The question addressed is which of 11 crystals of space group R3m has a maximum zone-centre phonon frequency without LO shift of 665.4 cm⁻¹, within 20.0 cm⁻¹. The maximum zone-centre phonon frequency without LO shift is calculated one candidate at a time with MACE-MPA-0 in MACE. Below, the candidates are listed together with their mean nearest-neighbour distance, known from earlier calculations.

```
candidate	mean nearest-neighbour distance (Å)
Zr3Ti4N7	2.1852
HfTi2V2N5	2.1120
Ga4InP5	2.4004
BaHfS2	2.5860
Mg2SbCl	2.6281
Al4Sb2AsN	2.3224
Li4ZnGaAg2	2.7054
NbCrSiC	2.1935
Ga4BSb2As3	2.4366
Ge2Sn5C3	2.2206
NbSi4C5	1.9260
```

In choosing candidates, use is made of earlier results for crystals of space group R3m, in which a lower maximum zone-centre phonon frequency without LO shift was mostly found where the mean nearest-neighbour distance was larger.

A first calculation was made for Li4ZnGaAg2, giving 361.9 cm⁻¹. Since the result was too low, Al4Sb2AsN was chosen next for its smaller mean nearest-neighbour distance of 2.3224 Å. A value of 657.9 cm⁻¹ was obtained. With this result, the crystal sought is identified, and the search is stopped.